In this protocol the effective hole mass of 10 crystals that contain nitrogen is calculated one crystal after the other with r2SCAN+D3(BJ) in VASP until one of them reaches 0.699 mₑ within 0.030 mₑ. Values of the minimum direct gap from earlier calculations are available for all candidates and are listed below.

\begin{tabular}{lrr}
\hline
candidate & structure & minimum direct gap (eV) \\
\hline
H2C4SN & P2\_1/c & 3.10 \\
AlB5P3N3 & Amm2 & 0.83 \\
ZrNCl & R-3m & 2.46 \\
AlB6N7 & Fmm2 & 4.24 \\
MgGeN2 & Pna2\_1 & 3.35 \\
GaB3N4 & C2/m & 2.26 \\
GaB7N8 & Imm2 & 2.20 \\
B2PN & Cmm2 & 1.24 \\
GaB5N6 & P-62m & 4.46 \\
B2PN & Pmc2\_1 & 1.21 \\
\hline
\end{tabular}

In earlier results for crystals that contain nitrogen, those with a larger minimum direct gap have mostly shown a larger effective hole mass too, and the selection of candidates relies on this.

1. For H2C4SN, with which the search opens, the result is 2.506 mₑ.
2. Since the result lies above the target, we turn to a crystal with a smaller minimum direct gap, namely AlB5P3N3 at 0.83 eV. It gives 0.248 mₑ.
3. From the last two results on a straight line, the target lies at about 1.28 eV in minimum direct gap. The run on B2PN (Cmm2) (1.24 eV) gives 0.499 mₑ.
4. This is too low, so the next candidate should have a larger minimum direct gap. We choose GaB7N8, whose minimum direct gap is 2.20 eV, and obtain 0.785 mₑ.

In total, four runs were carried out, and the search ends without locating the wanted crystal. From the trend in the results and the guiding rule, its minimum direct gap ought to lie between 1.24 eV and 2.20 eV, but the remaining candidates all fall outside this window. The nearest value found belongs to GaB7N8 and amounts to 0.785 mₑ.